The aim is to find the biaxial strain in the (110) plane at which AlPd (CsCl type) has a density of 7.69 g/cm³, within 0.01 g/cm³. The runs use PBE in VASP 6.6.1. Runs can be made at -1, -0.5, 0, +0.5 and +1 % only.

At 0 %, the first result is 7.61 g/cm³. So far the value was too low. The search moved to −0.5 % because stretching a crystal usually lowers its density. This run gave 7.65 g/cm³. A linear estimate from the last two runs puts the target near −1.00 %. The closest setting is −1 %, which gives 7.69 g/cm³. The result lies within the tolerance. No further runs were needed.

The table below lists all runs described above, in the order in which they were made.

```
strain (%),density (g/cm³)
0,7.61
-0.5,7.65
-1,7.69
```